A screen of films that contain oxygen by electron affinity

Which of 13 films that contain oxygen has an electron affinity of 6.919 eV, within 0.200 eV? The electron affinity was calculated for one candidate at a time with PBEsol in GPAW 26.7.0.

Earlier calculations provide the mean nearest-neighbour distance for every candidate, as given in the following table.

| candidate | crystal structure | film | mean nearest-neighbour distance (Å) |
|---|---|---|---|
| MgV2O6(110) | C2/m | 6.5 Å | 1.711 |
| ZrSiGe2O8(100) | Cmmm | 9.3 Å | 1.839 |
| SiGeO4(100) | Pmn2_1 | 4.2 Å | 1.702 |
| Ge2SnO6(001) | C2/c | 10.6 Å | 1.823 |
| Zn2CdO3(110) | Cmc2_1 | 10.1 Å | 1.964 |
| La2MgTiO6(010) | P2_1/c | 8.4 Å | 2.020 |
| TiO2(001) | P4_2/mnm | 5.9 Å | 1.794 |
| Ba2CaMoO6(110) | Fm-3m | 8.8 Å | 2.109 |
| Mg2CdO3(110) | I4/mmm | 8.9 Å | 2.126 |
| MgO(001) | – | 10 Å, Mg at the surface | 2.102 |
| HfTiO4(001) | P2_1 | 15.1 Å | 1.976 |
| Nb2SeCO2(100) | P2_1 | 5.4 Å | 1.970 |
| Bi4PClO4(010) | C2/m | 7.7 Å | 2.272 |

Within films that contain oxygen, the mean nearest-neighbour distance and the electron affinity have mostly moved in opposite directions in earlier results, those with a larger mean nearest-neighbour distance having a smaller electron affinity. The next candidate is chosen accordingly. The value obtained for TiO2(001), the starting candidate, is 4.133 eV. The value lies below the target. SiGeO4(100), whose mean nearest-neighbour distance is smaller at 1.702 Å, is therefore calculated next and gives 6.918 eV. With 6.918 eV, SiGeO4(100) reaches the target of 6.919 eV after two runs.